This section determines the strain along [1-100] under uniaxial stress for which ZnCoTe2 (R3m) attains a density of 6.265 g/cm³, to within 0.006 g/cm³, using PBEsol calculations in VASP 6.6.1. For this question, the available settings are -3, -1.5, 0, +1.5 and +3 %. Runs at any setting in between cannot be made.

The search begins at 0 %, where the result is 6.296 g/cm³. Stretching a crystal usually lowers its density, as is known from physics. With the current value too high, this fixes the side on which the next setting lies, and +1.5 % was therefore run. Its result was 6.266 g/cm³. This is within the tolerance, and the search ends here after two runs.